**Biaxial strain in the (0001) plane as a handle on the density of SiGe7 (P3m1)**

For SiGe7 (P3m1), the task is to tune the biaxial strain in the (0001) plane until the density is 4.794 g/cm³ to within 0.010 g/cm³. The calculations were done with PBEsol in GPAW. Only 0, +1, +2 and +3 % are available as settings for the runs, so intermediate values can't be checked directly.

The first setting tried is 0 %, which gives 4.941 g/cm³.

The value so far is too high. Since stretching a crystal usually lowers its density, the next setting to try is +1 %, which gave 4.861 g/cm³.

A straight-line fit to the last two runs points to about +1.8 %. The nearest setting is +2 %, with a result of 4.789 g/cm³.

Good enough, as it's inside the tolerance, and the search ends there.